Target: a minimum direct gap of 4.106 eV for SiGe2SnO8 (Imm2), within 0.030 eV. Setting to vary: pressure. Each value is calculated with HSE06@PBE in GPAW. The structures used here come from an earlier relaxation with r2SCAN. The available settings are 0, 4, 8 and 12 GPa. No other values can be run.

The search begins at 0 GPa, where the value is 3.732 eV. As the first run was made at an end of the range and fell short, there is just one direction left to explore. Trying 8 GPa gives 4.123 eV. That is close enough to 4.106 eV. We stop here.